# Screening crystals of space group R3m for a crystal with a given Debye temperature

The task is to find, among 14 crystals of space group R3m, one whose Debye temperature is 296 K, within 20 K. Candidates are calculated one after another with PET-OMat-S in UPET 0.3.1.

For each candidate, the volume per atom from earlier calculations is listed here.

| candidate | volume per atom (Å³) |
|---|---|
| Mn2FeCuSb2 | 17.7 |
| Al4As2PN | 19.4 |
| InAuTeSe | 32.1 |
| HfTaNb2C4 | 11.6 |
| CoRu3Mo3 | 14.3 |
| CdCuSe2 | 24.9 |
| ZrCrSiC | 13.6 |
| V2Ir9W | 14.3 |
| Y3AlInN5 | 13.1 |
| VCu3SeS3 | 20.4 |
| Ga2Cu2Pt | 14.4 |
| Al5NiRu | 14.7 |
| MgGeN2 | 12.3 |
| Si4Pb | 24.0 |

We choose candidates with one rule in mind: in earlier results for crystals of space group R3m, those with a larger volume per atom mostly had a lower Debye temperature.

1. The first candidate is V2Ir9W, with a Debye temperature of 435 K.
2. The last value is too high. A larger volume per atom points to VCu3SeS3, at 20.4 Å³, which gives 293 K.

This crystal meets the target, and the search ends after two runs.